**Finding the biaxial strain in the (001) plane that gives GeO2 (C2/c) the minimum direct gap we want**

We want the biaxial strain in the (001) plane at which the minimum direct gap of GeO2 (C2/c) reaches 5.992 eV, within 0.006 eV, and we find it with PBE0@PBE calculations in GPAW. The structures we start from come out of an earlier relaxation with PBE, not with the method used here. Here the calculations cover -0.8, 0, +0.8 and +1.6 % and no other settings.

At +1.6 %, our first calculation gives 5.942 eV. Starting at an end of the range, we get a value that is too low. That leaves one direction to search in. 0 % comes next and gives 6.035 eV.

The linear estimate from the last two runs puts the target at about +0.74 %. So we go to +0.8 %, the nearest setting we have, which gives 5.992 eV. This one lands close enough to 5.992 eV, inside the tolerance, and the search ends.

This table collects the runs described above, in the order we did them.

| strain (%) | minimum direct gap (eV) |
|---|---|
| 1.6 | 5.942 |
| 0 | 6.035 |
| 0.8 | 5.992 |